## Control of the thickness of a film with (110) faces to set the work function of BeNi (CsCl type)

We determine the thickness of a film with (110) faces at which the work function of BeNi (CsCl type) reaches 5.08 eV within 0.01 eV, using r2SCAN calculations in VASP 6.6.1. Calculations are available only at the following settings: 3.7, 5.5, 7.3 and 9.1 Å.

At 3.7 Å, the initial calculation yields 5.01 eV. An extreme setting was tried first. Its result was too low, which leaves only the settings on one side of it. Of these, 7.3 Å is run next and gives 5.15 eV. The results at 3.7 Å and 7.3 Å bracket the target. A run at 5.5 Å, between them, yields 5.08 eV. The target of 5.08 eV is thus reached within tolerance after three runs.